Finding a chosen effective hole mass in one of the crystals that contain indium

The task is to find a crystal with an effective hole mass of 0.759 mₑ, within 0.020 mₑ, among 11 crystals that contain indium. Calculations run one by one with r2SCAN in the unnamed code.

The band gap of each candidate is known from earlier calculations. The table below lists them.

| candidate | band gap (eV) |
|---|---|
| Hf2InPt2Sb (I-42d) | 1.01 |
| Sc4InN5 (R-3m) | 0.85 |
| AlGaIn2Sb3As (Cm) | 0.40 |
| Sc3AlIn2N6 (P31m) | 2.04 |
| GaIn5As2P4 (P1) | 0.78 |
| YAl3In2N6 (P3m1) | 1.57 |
| Al3GaIn2N6 (P31m) | 1.96 |
| Ca2In2O5 (C2/c) | 1.67 |
| InTl3S4 (I422) | 0.43 |
| MgInAsSe (R3m) | 1.03 |
| YSc3InN5 (R3m) | 0.88 |

Earlier results for crystals that contain indium show a trend. Those with a larger band gap mostly have a larger effective hole mass. This guides the choice of the next candidate.

1. The search starts with AlGaIn2Sb3As, which gives 0.079 mₑ.
2. The value is too low, so the search moves to a larger band gap. YAl3In2N6 has 1.57 eV, and its result is 0.677 mₑ.
3. Linear estimate: band gap about 1.73 eV. Closest left: Ca2In2O5, at 1.67 eV. Value: 0.756 mₑ.

This is the crystal that was looked for. The search ends here.